Surface energy across films with (10-10) faces: locating a wanted value

Among 9 films with (10-10) faces, we want one with a surface energy of 2.741 J/m², give or take 0.090 J/m². The calculations use PBEsol in VASP 6.6.1 and treat one candidate per run.

The table below lists the mean nearest-neighbour distance of every candidate, as known from earlier calculations.

```
candidate          crystal structure    film  mean nearest-neighbour distance (Å)
PdTe2(10-10)               CdI2 type   7.0 Å                                2.631
ScHfSi(10-10)               P6_3/mmc   8.1 Å                                2.758
HfTi2CN2(10-10)                P-3m1   8.0 Å                                2.024
TaCu(10-10)                     R-3m   4.8 Å                                2.568
AlGa5N6(10-10)                  P31m   9.5 Å                                1.884
SrMg2(10-10)                P6_3/mmc   5.6 Å                                3.250
RhB(10-10)                 NiAs type   8.7 Å                                2.081
ScAl2Ga3N6(10-10)               P31m   4.8 Å                                1.855
HgSe(10-10)                 wurtzite  15.1 Å                                2.621
```

To choose the next candidate, the workflow relies on earlier results for films with (10-10) faces: in these, a larger mean nearest-neighbour distance mostly comes with a lower surface energy.

For the first candidate, TaCu(10-10), the calculation gives 2.089 J/m². That is too low, so the next candidate has a smaller mean nearest-neighbour distance: RhB(10-10), with 2.081 Å. It gives 2.768 J/m². That settles it after two runs: this crystal is the one we were looking for.